### Search over biaxial strain in the (001) plane for a chosen shear modulus of C (diamond)

Which biaxial strain in the (001) plane brings the shear modulus of C (diamond) to 551 GPa, give or take 5 GPa? The answer comes from PBEsol calculations in Quantum ESPRESSO. No values are stored for settings other than -3, -1.5, 0, +1.5 and +3 %.

At 0 %, the starting run gives 528 GPa. One run cannot show the direction, and this one came out too low. The next run, at +3 %, gives 479 GPa.

A linear estimate from the previous two runs gives about −1.4 %. Next comes −1.5 %, the nearest available setting, with 552 GPa. Since this lies within the tolerance of the target, no further runs are needed.

In the order in which they were made, the runs described above are as follows.

```
strain (%)  shear modulus (GPa)
0                           528
3                           479
−1.5                        552
```